Which of 16 crystals of space group C2/m has an effective hole mass of 2.15 mₑ, within 0.10 mₑ? To answer this, SCAN calculations are run in VASP on one candidate after another. The crystal structures were not relaxed with the method used for the properties but, in a preceding step, with r2SCAN.

The minimum direct gap of each candidate, known from earlier calculations, is listed in the table below.

| candidate | minimum direct gap (eV) |
|---|---|
| HfSiSn2O8 | 3.07 |
| TaGaO4 | 4.85 |
| Lu2Si2O7 | 5.16 |
| YSc2AlN4 | 1.65 |
| TaSeN | 1.03 |
| TiO2 | 3.34 |
| Sc2Si2O7 | 5.12 |
| Ba4NbInO8 | 3.26 |
| HfTi2SiO8 | 2.24 |
| Y2Sc2AlN5 | 1.45 |
| Y2Sc2GaN5 | 1.64 |
| VGaO4 | 2.60 |
| HfSiGe2O8 | 3.02 |
| Zr2HfSiO8 | 2.98 |
| Al3In5N8 | 1.70 |
| TaSN | 1.88 |

Earlier results suggest a useful rule for crystals of space group C2/m: where the minimum direct gap is larger, the effective hole mass is mostly larger as well. The search followed this rule in choosing candidates. As a starting point, Sc2Si2O7 is calculated, giving an effective hole mass of 3.04 mₑ. As this is above the target, the next candidate is TiO2, whose minimum direct gap of 3.34 eV is smaller. Its calculation yields 3.76 mₑ. The calculation for TiO2 departs from the expected trend and moves away from the target. This indicates that other factors besides the minimum direct gap play a part. The search continues with the remaining candidates. Since the result lies above the target, the next candidate should have a smaller minimum direct gap. This is Y2Sc2AlN5, with 1.45 eV, and its calculation gives 0.42 mₑ. A linear estimate from the two most recent results places the target near a minimum direct gap of 2.43 eV. Among the crystals left, VGaO4, with 2.60 eV, is closest and yields 2.15 mₑ. Since this lies within the tolerance, the crystal in question is the one sought, and the search stops after four runs.